# Picking, from crystals of four elements, a crystal with a chosen volume per atom

The task is to find, among 9 crystals of four elements, a crystal whose volume per atom is 12.8 Å³ within 0.8 Å³. Each candidate is computed in turn with CHGNet 0.3.0 in the chgnet package. The mean atomic mass of each candidate is already known and listed below.

```
candidate	structure	mean atomic mass (u)
Li4MnCo3O8	R-3m	24
MnCoNi3Pd3	P-4m2	76
Hg5TeSeS3	R3m	131
BaCaTi2O6	P4/mmm	37
Al4Ir2Ru2Mo	P3m1	88
AlGa3InSb5	Pm	96
Pd2Pt2Si3Ge	Pm	95
Ba2CuAg3O4	C2/m	73
CdCu2SnTe4	I-42m	109
```

Here we rely on earlier results for crystals of four elements, in which a higher mean atomic mass mostly goes together with a larger volume per atom.

We begin with Ba2CuAg3O4 and obtain 19.0 Å³. To bring the value down, BaCaTi2O6 is calculated (mean atomic mass 37 u, lower): 12.4 Å³. That result matches the target of 12.8 Å³, and the search stops after two runs.